Aim: find the pressure at which the lattice parameter c of CdS (wurtzite) reaches 6.6584 Å, within 0.0060 Å. Calculations with PBEsol in VASP 6.6.1 answer this. The available settings are 0, 1, 2, 3 and 4 GPa. No other setting can be run.

The search starts at 0 GPa. The result is 6.7246 Å. The value so far is too high. Since pressure usually shortens the lattice parameters, the next setting is 1 GPa. It gives 6.6901 Å. From the last two runs, a straight line puts the target at about 1.9 GPa. At 2 GPa, the closest setting, the run gives 6.6592 Å. The result is close enough to the target. No further run is needed.